Among 13 crystals that contain hydrogen, which one has an effective electron mass of 2.043 mₑ to within 0.100 mₑ? I find out by calculating candidates one by one with HSE06+D3, in VASP 6.6.1. For each candidate, the table gives its band gap from earlier calculations.

```
candidate        structure  band gap (eV)
SnH9C3Br            P2_1/m           5.69
H2SeC10O2F4            P-1           4.01
PH2SeC8F3              P-1           2.13
HC4NCl                 P-1           2.37
H4C9N2O               C2/m           2.87
MgH6C2              P2_1/c           4.88
H4SeCN2             Pmc2_1           4.03
H4SeCN2           P2_12_12           3.96
MoH3F3                 R3m           4.15
H4CN2O             P-42_1m           6.69
SiH22C16Br6N2F2        P-1           3.64
H27C17S                P-1           3.56
H4CSN2             P-42_1m           4.94
```

Among crystals that contain hydrogen, a larger band gap has mostly gone with a smaller effective electron mass in earlier results. I let this guide which candidate to try.

1. I start with H4CSN2 and obtain 1.652 mₑ.
2. The result stays under the target, so the next candidate should have a smaller band gap. For MgH6C2, with 4.88 eV, I get 0.472 mₑ.
3. The result for MgH6C2 moved away from the target, against the rule of thumb, so band gap is not all that counts. I continue the search. To bring the value up I take SiH22C16Br6N2F2, whose band gap of 3.64 eV is smaller. It yields 2.023 mₑ.

So this is the crystal the search was meant to find.